We look for the pressure at which WTeS (R3m) has a lattice parameter c of 18.61 Å, within 0.03 Å, using PBE+D3(BJ) calculations in GPAW 26.7.0. Calculations are available only at the following settings: 0, 1, 2 and 4 GPa.

Starting at 0 GPa, the run gives 19.27 Å.
So far the result is too high. It is known that pressure usually shortens the lattice parameters. The search therefore continues with 1 GPa and obtains 19.06 Å.
A straight line through the last two runs reaches the target at about 3.1 GPa. The nearest available setting is 4 GPa, which gives 18.63 Å.
Here the result meets the tolerance, and the search ends.